K3TaO8 (I-42m): matching a target in-plane stress by varying the biaxial strain in the (001) plane

The question was at which biaxial strain in the (001) plane the in-plane stress of K3TaO8 (I-42m) reached -1.000 GPa, within 0.200 GPa. We answered it with r2SCAN+D3(BJ)-ATM calculations in the unnamed plane-wave code. Runs were possible only at -1.5, -0.75, +0.75 and +1.5 %.

The first run was at +1.5 %. It gave 1.544 GPa. The current value was too high. The next step followed from the fact that more stretching needs more tensile stress. We chose +0.75 %. It gave 0.812 GPa. Still short of the target, but in the right direction. We continued to -0.75 %, which gave -0.930 GPa. This was within the tolerance. The search stopped.